I went looking among 11 films that contain calcium for one with an ionisation energy of 7.81 eV (tolerance 0.10 eV), running VASP with r2SCAN on one candidate after another.

Here is the band gap for each candidate, taken from earlier calculations:

```
candidate         crystal structure    film  band gap (eV)
CaCN2(11-20)                   R-3m   3.7 Å            4.0
Ca2ZnN2(100)                 I4/mmm   3.6 Å            0.6
CaSO4(100)                     Cmcm  10.5 Å            6.4
CaAl2O4(010)                 P2_1/m   9.4 Å            4.6
CaCd2P2(11-20)                P-3m1   6.5 Å            0.8
SrCaCu2P2(11-20)              P-3m1   6.0 Å            0.7
CaZnO2(11-20)                  R-3m   8.0 Å            1.8
CaI2(001)                      Pnnm   6.8 Å            3.9
SrCaOsH6(110)                 F-43m   5.2 Å            2.5
Ca3H2I4(100)                 I4/mmm  17.9 Å            3.1
Ca2AuBi(110)                Heusler   5.3 Å            0.4
```

For films that contain calcium, previous results suggest that a larger band gap tends to mean a higher ionisation energy, and I picked candidates accordingly. The first candidate was CaCN2(11-20). Its ionisation energy is 5.55 eV. That was too low. I tried CaSO4(100) next, with a band gap of 6.4 eV, which is larger, and found 7.77 eV. That makes this the crystal I was after, matching 7.81 eV closely enough.